Finding the strain along [1-100] under uniaxial stress that gives ZnCdSe2 (P3m1) the wanted band gap

At which strain along [1-100] under uniaxial stress does the band gap of ZnCdSe2 (P3m1) reach 0.573 eV, within 0.005 eV? We answered this with calculations using PBEsol in GPAW 26.7.0. The available runs are restricted to -3, -2, -1 and 0 %, and intermediate settings were not computed.

Starting at 0 %, we obtain 0.643 eV.
With the first run at an extreme setting giving too high a value, there was only one way to go, and -2 % was run next, giving 0.576 eV.
That settles it: -2 % gives 0.576 eV, which meets the target.